For LiScS2 (R-3m), we seek the pressure at which the band gap comes to 2.343 eV within 0.020 eV, using HSE06 calculations in VASP. All structures were first relaxed with PBEsol and then used for these calculations. Calculations are available only at 0, 2, 4 and 8 GPa, so the answer must be chosen from these settings.

The search begins at 4 GPa with a value of 2.256 eV. With the value below the target and no slope available from one run, a second run is made at 0 GPa, giving 2.439 eV. A linear estimate from the last two results puts the target at about 2.1 GPa, so the run is made at 2 GPa, the closest setting available, and gives 2.348 eV. The target of 2.343 eV is thereby reached within the tolerance, after three runs in total.